The task is to find, among 12 crystals that contain silicon, a crystal whose band gap is 6.162 eV to within 0.200 eV. Candidates are computed one by one with LDA in PySCF. Note for reference: the atomic positions and cells were relaxed with r2SCAN before these calculations were run.

As a guide, the following table lists the mean atomic mass of each candidate, which is known beforehand.

| candidate | structure | mean atomic mass (u) |
|---|---|---|
| Zr2SiGeO8 | I-4m2 | 34.3 |
| SiS2 | P3_221 | 30.7 |
| RuMo2Si6 | P-3m1 | 51.3 |
| Mo3SiGe5 | C2 | 75.5 |
| SiO2 | P4_12_12 | 20.0 |
| ZrSiO4 | I4_1/amd | 30.6 |
| SiC | P6_3mc | 20.0 |
| Si11Ge | P3m1 | 31.8 |
| Mo3Si4Ge2 | C2 | 60.6 |
| Pd8SiPb3 | P-6m2 | 125.1 |
| Ta2NbSi6 | C222 | 69.3 |
| SiC | P4_2/mnm | 20.0 |

We choose with a rule drawn from earlier results for crystals that contain silicon: a higher mean atomic mass mostly means a smaller band gap.

1. Our first choice is RuMo2Si6. Its band gap is 0.000 eV.
2. Since this falls short, we choose a candidate with a lower mean atomic mass, namely SiO2 (20.0 u). Its result is 6.143 eV.

This result is within the tolerance of the target value, so the search stops, having needed two runs.